# Search over strain along [110] under uniaxial stress for a target band gap in Ba2ZrTiO6 (P4/mmm)

This entry tracks a search over strain along [110] under uniaxial stress for Ba2ZrTiO6 (P4/mmm). The target is a band gap of 1.795 eV within 0.004 eV, and each run uses rev-vdW-DF2 in CP2K 2026.2. Relaxation of the structures was done separately, with PBE, ahead of these runs. Only -1.2, 0, +1.2 and +2.4 % are available as settings for the runs.

Starting point +1.2 % yields 1.752 eV. That is too low, and one run does not show which way to move, so a second run goes at -1.2 %. It gives 1.798 eV.

Done after two runs: -1.2 % gives 1.798 eV, close enough to 1.795 eV. By interpolation, the setting for exactly 1.795 eV is about -1.04 %.